Which of the crystals that contain yttrium has the wanted density of states near the Fermi level?

This example searches among 10 crystals that contain yttrium. The goal is a density of states near the Fermi level of 1.2 states/eV per atom, within 0.1 states/eV per atom. Each run calculates one candidate with PBE in Quantum ESPRESSO 7.5. Start with what is known. Earlier calculations give the following mean nearest-neighbour distances for the candidates.

| candidate | structure | mean nearest-neighbour distance (Å) |
|---|---|---|
| La3Y | P6_3/mmc | 3.69 |
| LuYMgOs | F-43m | 3.03 |
| YCoC2 | Amm2 | 1.83 |
| Y4PSe3 | Pm-3m | 2.87 |
| YSc | R-3m | 3.40 |
| YRh3B | Pm-3m | 2.27 |
| Y2AlRuO6 | Fm-3m | 2.03 |
| LaY4Mg5 | P4/mmm | 3.30 |
| Y3TiN4 | Pm-3m | 2.38 |
| YPd2Sb2 | P4/nmm | 2.77 |

To choose, we look at earlier results for crystals that contain yttrium. There, a higher density of states near the Fermi level mostly goes with a larger mean nearest-neighbour distance.

The first candidate is YRh3B. Its density of states near the Fermi level comes out as 0.7 states/eV per atom.

The result lies below the target. So we turn to YPd2Sb2, which has a larger mean nearest-neighbour distance of 2.77 Å. Its value is 0.5 states/eV per atom.

The value for YPd2Sb2 went away from the target. The mean nearest-neighbour distance is clearly not the only factor. The search continues. We are too low. A crystal with a larger mean nearest-neighbour distance should help. YSc has 3.40 Å and gives 1.7 states/eV per atom.

A straight line through the last two results puts the target at a mean nearest-neighbour distance of about 3.14 Å. Of the crystals left, LuYMgOs comes nearest, with 3.03 Å. It gives 0.6 states/eV per atom.

Draw a straight line through the last two points. It meets the target near a mean nearest-neighbour distance of 3.23 Å. The closest remaining candidate is LaY4Mg5 (3.30 Å). The result is 1.2 states/eV per atom.

This crystal is the one we were looking for.